**The biaxial strain in its plane that gives AlB3P2N2 (single layer) a chosen mean nearest-neighbour distance**

For AlB3P2N2 (single layer), the aim is to locate the biaxial strain in its plane at which the mean nearest-neighbour distance equals 1.6501 Å within 0.0020 Å. The runs below were done with GFN1-xTB in tblite. Calculations for this entry are available only at -3, -1.5, 0, +1.5 and +3 %.

The search begins at 0 %, where the result is 1.6321 Å.

Given that stretching a crystal usually moves its atoms apart, a result that is too low calls for a move toward +3 %. The run there gives 1.6509 Å.

This meets the target of 1.6501 Å within the tolerance, and the search is complete.